Controlling the in-plane stress of TaN (I4_1md) by biaxial strain in the (001) plane

Calculations with r2SCAN in VASP 6.6.1 serve to find the biaxial strain in the (001) plane that brings the in-plane stress of TaN (I4_1md) to -9.87 GPa, to within 2.00 GPa. Calculations are available only at -2, -1, +1 and +2 %, so the answer must be chosen from these settings.

The first run, at +1 %, gives 8.35 GPa. Because more stretching needs more tensile stress, a value that is too high calls for a move to -1 %. That setting gives -9.15 GPa. The result is within the tolerance, which ends the search after two runs.